### The density across crystals of space group Pm-3m: a search for one value

The task: find, among 12 crystals of space group Pm-3m, a crystal whose density is 5.622 g/cm³, within 0.300 g/cm³. Each candidate gets its own r2SCAN calculation in GPAW.

Below we list the mean atomic mass of the candidates, known beforehand.

```json
[
  {"candidate": "Lu3TlC", "mean atomic mass (u)": 148.3},
  {"candidate": "LaPd3B", "mean atomic mass (u)": 93.8},
  {"candidate": "ZrTa3C4", "mean atomic mass (u)": 85.3},
  {"candidate": "Ti3AlN", "mean atomic mass (u)": 36.9},
  {"candidate": "Ba3SrS4", "mean atomic mass (u)": 78.5},
  {"candidate": "SrP6", "mean atomic mass (u)": 39.1},
  {"candidate": "Cd3PbTe4", "mean atomic mass (u)": 131.9},
  {"candidate": "Pb4Se3S", "mean atomic mass (u)": 137.2},
  {"candidate": "LuB6", "mean atomic mass (u)": 34.3},
  {"candidate": "SrB6", "mean atomic mass (u)": 21.8},
  {"candidate": "Al4As3N", "mean atomic mass (u)": 43.3},
  {"candidate": "ScZn3B", "mean atomic mass (u)": 50.4}
]
```

Earlier results on crystals of space group Pm-3m point to a trend: where the mean atomic mass is higher, the density is mostly higher. This trend guides the choice. We start with LaPd3B, whose density comes out at 9.159 g/cm³. The value is too high. Next comes Al4As3N, whose mean atomic mass of 43.3 u is lower, and it gives 4.491 g/cm³. Linear estimate: a mean atomic mass of about 55.5 u. Among the remaining crystals, ScZn3B (50.4 u) comes nearest, and its result is 5.768 g/cm³. The result lies within the tolerance of the target, which makes this the crystal we seek.